## Finding the biaxial strain in the (100) plane that gives ZrHfGe2O8 (P2) a chosen minimum direct gap

The task here is to find the biaxial strain in the (100) plane that brings the minimum direct gap of ZrHfGe2O8 (P2) to 4.27 eV, with a tolerance of 0.01 eV. The answer comes from calculations with r2SCAN using VASP 6.6.1. Calculations are available only at the following settings: -1, -0.5, 0, +0.5 and +1 %.

At 0 %, the first calculation gives 4.32 eV. The value is too high. Since one run cannot tell us in which direction to move, we try a second setting, -1 %, and obtain 4.35 eV. Moving in that direction made things worse, so we try +0.5 % on the opposite side and obtain 4.30 eV. Taking the last two runs and joining them with a straight line, we expect the target at roughly +1.40 %. The closest available setting, +1 %, gives 4.27 eV. With this, the target of 4.27 eV is met within the tolerance, and the search is complete.